Using PBEsol in VASP, we calculate the volume per atom of Ge (diamond) at several settings of the strain along [001] under uniaxial stress, looking for the one that gives 22.717 Å³ within 0.020 Å³. Runs are available at -1, 0, +1 and +2 % and at no other settings.

We start at +2 % and get 23.027 Å³.
The value so far is too high. We know that stretching a crystal usually gives it more volume, so the next setting to try is +1 %. It gives 22.919 Å³.
The straight line through our last two points crosses the target near -0.9 %. Running at -1 %, the closest setting, gives 22.717 Å³.
This is within the tolerance of the target, so the search ends here after three runs.